Calculations with VASP at the r2SCAN level are used to find the biaxial strain in the (001) plane at which Ti3Ir2W3 (Pmm2) has an in-plane stress of -14.34 GPa ± 1.00 GPa. Runs exist for -2.4, -1.2, +1.2 and +2.4 % only. Other settings are not covered.

The search starts at +1.2 %, which gives 6.28 GPa.

-2.4 % is chosen next. The value so far is too high, and more stretching needs more tensile stress. The run with -2.4 % gives -14.94 GPa.

This value meets the target within the tolerance, and the search is finished after two runs.

The interpolated setting for exactly -14.34 GPa is about -2.30 %.